## Finding the right pressure for a chosen mean nearest-neighbour distance in Al4SbAsP2 (Pmm2)

We look for the pressure that gives Al4SbAsP2 (Pmm2) a mean nearest-neighbour distance of 2.357 Å, within 0.004 Å. Each run is a GFN1-xTB calculation in tblite. Runs were possible at a fixed set of settings only. These were 0, 2, 4 and 8 GPa.

The first run is at 8 GPa. It gives 2.327 Å.

The current value is too low. Here the physics helps, since pressure usually brings the atoms closer together. The next setting is therefore 4 GPa. It gives 2.358 Å.

That meets the target of 2.357 Å, so the search is over.

To hit 2.357 Å exactly, the setting would be roughly 4.13 GPa, judging by interpolation between the runs.